### Screening crystals that contain phosphorus by transverse speed of sound

Question: which of 10 crystals that contain phosphorus has a transverse speed of sound of 3.57 km/s, within 0.05 km/s? We calculate the transverse speed of sound with PET-OMat-S in UPET, one candidate at a time. The mean atomic mass is known for all candidates. Here it is:

```
candidate    structure  mean atomic mass (u)
Al6Sb3As2P          Cm                    59
Al5InAs5P           Cm                    55
Cd2Ge2As3P          C2                    78
Al4P3N           P-43m                    27
Al4As3P          Pm-3m                    45
Ti4NiP          P4/mcc                    47
In6PN5              Cm                    66
Ga7As5P2           R3m                    66
GaIn3Sb2AsP         Pm                    95
TaNb2P3           C2/m                    77
```

Earlier results for crystals that contain phosphorus show that those with a higher mean atomic mass mostly have a lower transverse speed of sound. That guides the choice here.

Al5InAs5P first. Its transverse speed of sound is 3.16 km/s. The value falls short. A lower mean atomic mass should help, so Al4As3P, at 45 u. It gives 3.21 km/s. Below target. Next is Al4P3N, with a lower mean atomic mass of 27 u. Result: 4.66 km/s. After three runs, the search ends without a match. The rule behind the search, together with the results, puts the mean atomic mass of the wanted crystal between 27 u and 45 u, and no candidate we have not yet tried lies in that interval. The nearest result was for Al4As3P, with 3.21 km/s.